Solution sheet: share of Br replaced by I and the mean nearest-neighbour distance of CsCdBr3 (cubic perovskite)

The target is a mean nearest-neighbour distance of 3.1706 Å for CsCdBr3 (cubic perovskite), within 0.0100 Å. The setting to vary is the share of Br replaced by I. Each run uses r2SCAN in VASP 6.6.1. We can run the calculation at 0, 33.3, 66.7, 83.3 and 100 % only.

The first run is at 66.7 %. It gives 3.1265 Å. Too low, and one run gives no direction. A second run follows at 0 %. It gives 3.0022 Å.

A linear estimate from the last two runs gives about 90 %. The closest setting we can use is 83.3 %. The result is 3.1654 Å. This meets the target 3.1706 Å. No further runs are needed.